This search covers 11 crystals that contain indium. The target is an effective electron mass of 0.52 mₑ, within 0.02 mₑ, calculated with PBE in SIESTA 5.4.2 for one candidate at a time. Structural relaxation had been carried out earlier with PBEsol, not with the method of these calculations.

From earlier calculations, the candidates have the following values of band gap.

```
candidate   structure  band gap (eV)
Ga3In3SbP5       P31m          0.914
In3BiO6            R3          1.798
AlIn3O6            R3          1.760
In8SiGeO16        P-1          1.100
Sc2AlInN4        R-3m          1.351
LuGa2InO6       P-3m1          1.745
AlGaIn2S6       P-6m2          0.388
In2HgSe4         Aem2          0.451
ScInSi2O7          C2          3.653
NbInC2         P6_3mc          0.415
Sc4AlInN6        C2/m          0.921
```

The choice is guided by earlier results for crystals that contain indium: in these, a larger band gap mostly accompanies a larger effective electron mass.

Starting with In8SiGeO16, the result is 0.22 mₑ. As the value is below the target, In3BiO6 is tried next, having a larger band gap (1.798 eV). It yields 0.83 mₑ. A straight line through the last two results puts the target at a band gap of about 1.443 eV. Of the candidates left, Sc2AlInN4 comes nearest (1.351 eV), and it gives 0.51 mₑ. This matches the target of 0.52 mₑ within the tolerance, so the search is complete.